## Finding the strain along [1-100] under uniaxial stress that gives TaPF (P3m1) a target Fermi velocity

Using GPAW at the PBE+D3(BJ) level, we search for the strain along [1-100] under uniaxial stress that brings the Fermi velocity of TaPF (P3m1) to 3.779 ×10⁵ m/s within 0.008 ×10⁵ m/s. The accessible settings are limited to -1, 0, +1 and +2 %.

Starting from 0 %, the result is 3.757 ×10⁵ m/s. The value falls short of the target. Since a single run gives no direction, we try -1 % next, obtaining 3.780 ×10⁵ m/s. The result agrees with the target of 3.779 ×10⁵ m/s within the tolerance, and the search is complete.